Finding the share of As replaced by P that gives TaAs (I4_1md) the desired lattice parameter c

The aim here is to find the share of As replaced by P at which the lattice parameter c of TaAs (I4_1md) reaches 11.714 Å within 0.020 Å, using PET-OMat-S calculations in UPET 0.3.1. Runs are available at 0, 25, 50, 75 and 100 % and at no other settings, which means the setting in question can only be one of these.

At 100 %, the first value obtained is 11.409 Å. The first run sat at one end of the available settings, and its value came out too low. That left settings on one side only, so the search moved to 50 %, which gave 11.544 Å. Continuing in the same direction, the next run at 25 % gives 11.648 Å. Drawing a straight line through the two most recent points puts the target at roughly 9 %, and the run at 0 %, the nearest available setting, yields 11.724 Å. That is close enough to 11.714 Å to fall within the tolerance, and no further runs were needed.